# Band gap across crystals that contain silicon: progress toward a match

We set out to find which of 10 crystals that contain silicon has a band gap of 1.1 eV, within 0.1 eV, calculating the band gap with r2SCAN+SOC in VASP for one candidate at a time. The table below lists the volume per atom of the candidates, taken from calculations carried out earlier.

```
candidate     structure  volume per atom (Å³)
SiSn           wurtzite                  27.3
SiSnC2            P-4m2                  13.0
GeSiC2            P-4m2                  11.2
SiGeSn2           P-4m2                  28.0
Si3As4            P-43m                  21.6
SiGe           wurtzite                  21.4
SiGe        zinc blende                  21.4
SiPbC2            P-4m2                  13.9
SiC         zinc blende                  10.3
Mg2Si      antifluorite                  21.1
```

Earlier results for crystals that contain silicon show that those with a larger volume per atom mostly have a smaller band gap, and this was used to guide the choice of candidates. We began with SiC and obtained a band gap of 1.7 eV. Since the value lay above the target, the next candidate was SiPbC2, which has a larger volume per atom of 13.9 Å³, and its calculation returned 1.1 eV. This is the crystal that was sought, so the search ended here after two runs.